A minimum direct gap of 0.36 eV, within 0.07 eV, is sought among 10 crystals that contain zinc. The minimum direct gap of each candidate is obtained separately from a PBE calculation in VASP. Values of the formation energy from earlier calculations are available for all candidates and are shown below.

| candidate | structure | formation energy (eV/atom) |
|---|---|---|
| MgZn3Te4 | P3m1 | -0.551 |
| Zn4Te2SeS | Pm | -0.557 |
| Mg5ZnSe5S | Pm | -1.167 |
| Zn2Ga2O5 | P6_3/mmc | -1.619 |
| Zn6Te5S | Cm | -0.485 |
| MgZn5Se3S3 | P3m1 | -0.843 |
| Mg2ZnPbTe4 | R3m | -0.578 |
| MgZn3O4 | Pm-3m | -1.653 |
| KZn4PO3 | P-6m2 | -0.926 |
| MgZn3HgTe5 | R3m | -0.465 |

Among crystals that contain zinc, a higher formation energy has generally gone together with a smaller minimum direct gap in earlier results, which helps to decide which candidate to try.

The calculation for KZn4PO3, the first candidate, yields a minimum direct gap of 0.48 eV. The value is too high, which points to a higher formation energy. The next choice, MgZn5Se3S3 at -0.843 eV/atom, yields 1.42 eV. Contrary to the rule of thumb, MgZn5Se3S3 took the result further from the target, which shows that the formation energy does not decide the matter alone. The search goes on. To bring the result down, a crystal with a higher formation energy is needed, and MgZn3HgTe5, with a formation energy of -0.465 eV/atom, gives 0.37 eV. With this the result falls inside the tolerance, which identifies the crystal that was looked for.